Locating the strain along [100] under uniaxial stress at which Rb2MoO4 (C2/m) reaches a target effective hole mass

The question is which strain along [100] under uniaxial stress brings the effective hole mass of Rb2MoO4 (C2/m) to 4.213 mₑ, within 0.010 mₑ. Calculations with PBE in Quantum ESPRESSO 7.5 answer it. The available settings are limited to 0, +1, +2 and +3 %.

Starting at 0 %, the calculation gives 4.152 mₑ. The first run used the setting at one end of the range, and its value came out too low. That leaves only the settings on one side, so +1 % is tried next. It gives 4.210 mₑ. This is within tolerance. The search ends.